The band gap of NbAlO4 (Cmmm) should come to 2.682 eV, within 0.050 eV. The question is which share of Nb replaced by Ta achieves this, and mBJ calculations in VASP settle it. A separate method, r2SCAN, was used to relax the structures first. The calculations could be run only at 0, 25, 50, 75 and 100 %.

We start at 100 %. The result is 3.277 eV. The first run sat at one end of the range of settings, and its result came out too high. That leaves settings on one side only. The next run, at 75 %, gives 2.855 eV.

The last step went the right way, but not far enough. The next run goes further, to 25 %, and gives 2.478 eV. The last two runs define a straight line. It hits the target at roughly 52 %. At 50 %, the nearest setting, the value is 2.658 eV. The value falls within the tolerance. With four runs, the search is complete.